## The pressure at which Ba2CdWO6 (Fm-3m) reaches the minimum direct gap I was after

Using HSE06@PBE in GPAW, I looked for the pressure at which the minimum direct gap of Ba2CdWO6 (Fm-3m) equals 5.116 eV to within 0.001 eV. The atomic positions and cells had been relaxed with PBEsol before I ran these calculations. Only the following settings could be computed: 0, 3, 6 and 12 GPa.

I began with 0 GPa, which gives 5.119 eV.

At the edge of the available range, the first setting gives a value above the target. The search is thus restricted to one side. Setting 3 GPa is tried next and yields 5.116 eV.

Since this is within the tolerance, there was no need for another run.